At what biaxial strain in the (10-10) plane does the strain normal to the plane of ZnGeO3 (R-3) reach 0.8 %, within 0.1 %? We answer this with calculations using PET-OMAD-S in UPET 0.3.1. Only the following settings are available for runs: -1, -0.5, +0.5 and +1 %.

We begin at -0.5 % and obtain 0.4 %.

Our current result is too low. We know that a crystal that is stretched in a plane usually gets thinner across it, and this tells us to move to -1 %. There the value is 0.8 %. That is within the tolerance, and the search is complete.